I look among 9 films with (10-10) faces for one with an electron affinity of 3.926 eV, to within 0.090 eV. Each candidate is calculated in turn with PBEsol in Quantum ESPRESSO.

For each candidate the band gap is already known from earlier calculations, as follows.

```
candidate         crystal structure                     film  band gap (eV)
ZnSe(10-10)                wurtzite                   10.3 Å          1.687
Sn2PbSe2S(10-10)              P-3m1                    3.6 Å          0.159
Cd3Te2Se(10-10)                   –  12 Å, Se at the surface          1.117
BaZnO2(10-10)                P3_121                   17.0 Å          2.049
Al5GaN6(10-10)                 P31m                    4.7 Å          1.960
Li2HCl(10-10)                  R-3m                    5.8 Å          3.805
AlGaCu2O4(10-10)              P-3m1                    5.0 Å          1.018
YAuO2(10-10)               P6_3/mmc                   15.3 Å          2.598
GeSn(10-10)                wurtzite          7.5 Å, H-capped          0.768
```

My choice follows earlier results for films with (10-10) faces, in which a larger band gap mostly came with a smaller electron affinity.

I begin with Li2HCl(10-10) and get 1.712 eV. Since the value is too low, I pick Cd3Te2Se(10-10), whose band gap is smaller at 1.117 eV. Result: 4.377 eV. Drawing a straight line through the last two points, I expect the target near a band gap of 1.572 eV. I take ZnSe(10-10) (1.687 eV) and get 3.968 eV. This is the crystal I was looking for, and the search ends after three runs.